A crystal with a given transverse speed of sound among crystals of space group P4mm

Which of 12 crystals of space group P4mm has a transverse speed of sound of 1.8 km/s, within 0.1 km/s? The transverse speed of sound is calculated one candidate at a time with MACE-MPA-0 in MACE.

The following table gives the volume per atom of every candidate. The values come from earlier calculations.

```
candidate    volume per atom (Å³)
Th2BiIO2                    22.52
Th2SbIO2                    21.65
K2Ca2SbAs                   35.54
Th2PIO2                     21.89
Ti3Ta2CuPt4                 15.64
NiPd                        13.26
PbTiO3                      14.44
Th2AsIO2                    21.09
WSiGe                       14.37
LaB5P                       11.90
Ta4CBr                      17.00
Ta3V3N4                     10.92
```

The choice is guided by earlier results for crystals of space group P4mm. In these, the transverse speed of sound is mostly lower where the volume per atom is larger.

We start with PbTiO3, which gives 2.4 km/s. Too high. Next is Th2AsIO2, whose volume per atom is larger at 21.09 Å³. The result is 2.3 km/s. This is too high. A crystal with a larger volume per atom is next: Th2BiIO2, with 22.52 Å³. It gives 1.9 km/s. This meets the target of 1.8 km/s. The search ends here.